Adjusting the biaxial strain in the (110) plane to set the strain normal to the plane of CeGa2Pd2 (P4/nmm)

The task here is to find the biaxial strain in the (110) plane at which the strain normal to the plane of CeGa2Pd2 (P4/nmm) comes to 2.2 %, within 0.3 %. We answer it by calculation with PBEsol in VASP. Only a discrete set of settings can be examined here, namely -1.5, -0.75, +0.75 and +1.5 %.

Starting at +0.75 %, we find −1.3 %. It helps here to recall that a crystal that is stretched in a plane usually gets thinner across it. The value obtained so far is too low, so the next run uses −0.75 %, on the side this indicates, and yields 1.3 %.

A straight line through the last two runs reaches the target at about −1.27 %. The nearest setting available is −1.5 %, which gives 2.9 %. Here the search finds no suitable setting. The target of 2.2 % falls between the results for −1.5 % and −0.75 %, yet both miss it by more than the tolerance. The best available choice is −1.5 %, with 2.9 %. Linear interpolation between the two results suggests the target would be met at about −1.17 %.